Goal: a volume per atom of 9.3 Å³ for GaBO3 (R-3c), within 0.1 Å³, by varying the biaxial strain in the (0001) plane. All runs use PBE in VASP 6.6.1. Only the settings -3, -1.5, 0, +1.5 and +3 % are available for runs.

At -3 %, the first calculation gives 8.6 Å³. So far the value is too low. Given that stretching a crystal usually gives it more volume, 0 % is run next and produces 8.9 Å³. The last two runs give a linear estimate of about +4.0 %, so the next run is at +3 %, the nearest available setting. It gives 9.3 Å³. With this result inside the tolerance, the search for 9.3 Å³ is complete.